**PdPtSi2 (Pmc2_1): strain along [001] under uniaxial stress required for a target mean nearest-neighbour distance**

For PdPtSi2 (Pmc2_1), the aim is a mean nearest-neighbour distance of 2.4192 Å, within 0.0007 Å, by adjusting the strain along [001] under uniaxial stress. Each run is calculated with r2SCAN in VASP 6.6.1. Calculations are available only at -2, -1, 0, +1 and +2 %.

The search starts at 0 %, which gives 2.4289 Å.

It is known that stretching a crystal usually moves its atoms apart. As the current value is too high, the next run uses -2 % and gives 2.4193 Å.

This lies within the tolerance, and the search ends after two runs.